Calculations with r2SCAN in GPAW, one candidate at a time, are used to find which of 12 crystals with the fluorite structure has a lattice parameter a of 6.88 Å, allowing 0.08 Å. Each candidate comes with a known mean atomic mass, collected in the table below.

```
candidate	mean atomic mass (u)
PtO2	75.69
HfCl2	83.13
HgF2	79.53
AuSb2	146.83
BiO2	80.33
LuH2	59.00
ZrBr2	83.68
PbF2	81.73
NiSi2	38.29
GeO2	34.88
TiO2	26.62
TiH2	16.63
```

Among crystals with the fluorite structure, the mean atomic mass and the lattice parameter a tend to rise together in earlier results, so a higher mean atomic mass points to a larger lattice parameter a. This helps decide where to look. For LuH2, the first crystal tried, the result is 4.99 Å. The result falls short, which calls for a crystal with a higher mean atomic mass. The choice falls on AuSb2, at 146.83 u, and the calculation gives 6.84 Å. With that, the target of 6.88 Å is met within the tolerance, and the search has found its crystal after two runs.